In this exercise, the linear thermal expansion coefficient at 300 K of 12 crystals of two elements is calculated candidate by candidate with PET-OMAD-S in UPET, until one is found at 7.5 ×10⁻⁶/K within 0.8 ×10⁻⁶/K.

Earlier calculations provide the Debye temperature for every candidate. These values are collected below.

```
candidate            elastic Debye temperature (K)
AlMo3 (Pm-3n)                               523.77
IrRu (P4/mmm)                               520.48
KBi2 (cubic Laves)                          130.97
SiSn (P-6m2)                                283.07
NaPt2 (cubic Laves)                         304.08
TiO2 (P2_1/c)                               726.09
CuBr (wurtzite)                             161.85
K2S (antifluorite)                          247.49
LaSi (Pnma)                                 271.82
ScAl3 (Cu3Au type)                          573.73
Mg3As2 (C2/m)                               318.32
Al2S3 (Cc)                                  399.95
```

Since earlier results for crystals of two elements show that a higher Debye temperature mostly accompanies a smaller linear thermal expansion coefficient at 300 K, we let the Debye temperature guide the choice.

The first calculation, for CuBr, yields a linear thermal expansion coefficient at 300 K of 19.4 ×10⁻⁶/K. Too high a value calls for a higher Debye temperature. The next candidate is Al2S3, at 399.95 K, and it yields 12.8 ×10⁻⁶/K. Assuming a straight-line relation between the last two results, we arrive at a Debye temperature of about 591.15 K. Taking ScAl3, at 573.73 K the nearest remaining, we find 15.0 ×10⁻⁶/K. The result for ScAl3 does not follow the expected tendency, moving away from the target. We conclude that the Debye temperature is not all that counts and carry on. As the result is too high, we proceed to TiO2, whose Debye temperature of 726.09 K is higher. The calculation gives 7.6 ×10⁻⁶/K. The result matches the target of 7.5 ×10⁻⁶/K within the tolerance, so this is the crystal we were looking for.